In this part we want to find the biaxial strain in the (0001) plane at which the density of SiGe (P-6m2) reaches 3.814 g/cm³, within 0.010 g/cm³. To answer this we ran calculations with r2SCAN in GPAW 26.7.0. Only the settings 0, +1.2, +2.4 and +3.6 % were possible for the runs.

The first run, at 0 %, gives 3.897 g/cm³. Since stretching a crystal usually lowers its density and our value was too high, it made sense to try +2.4 % next. That run gave 3.739 g/cm³. From a straight line through the last two runs we expect the target at about +1.3 %. The nearest setting is +1.2 %, giving 3.817 g/cm³. This meets the target of 3.814 g/cm³ within the tolerance, which ends the search.